The task is to find, among 9 crystals that contain aluminium, a crystal whose effective electron mass is 0.385 mₑ within 0.010 mₑ. Each candidate is computed in turn with PBE+D3(BJ) in SIESTA 5.4.2. Structural relaxation was not part of these runs: it had been done before with PBEsol.

From earlier calculations we already have the band gap for every candidate:

| candidate | structure | band gap (eV) |
|---|---|---|
| AlGaIn2S6 | Cm | 1.1 |
| Al2GaIn2As5 | R3m | 0.4 |
| AlGaInAs3 | P1 | 0.7 |
| Al2GaInSe6 | Pm | 0.9 |
| MgAl2S4 | spinel | 2.5 |
| Al2O3 | C2/m | 4.6 |
| AlIn2AsP2 | I-4m2 | 1.1 |
| Al2GaIn2P5 | Cm | 1.2 |
| Al4SnO8 | C2/m | 3.5 |

Earlier results for crystals that contain aluminium show that those with a larger band gap mostly have a larger effective electron mass. This guides the choice of the next candidate. Starting with Al2GaIn2P5, the calculation gives an effective electron mass of 0.151 mₑ. As the value falls short of the target, the next candidate should have a larger band gap. This is Al4SnO8, at 3.5 eV, which gives 0.410 mₑ. Too high, then. Next is MgAl2S4, whose band gap of 2.5 eV is smaller, and it yields 0.387 mₑ. Here we have found the crystal in question, and no further run is needed.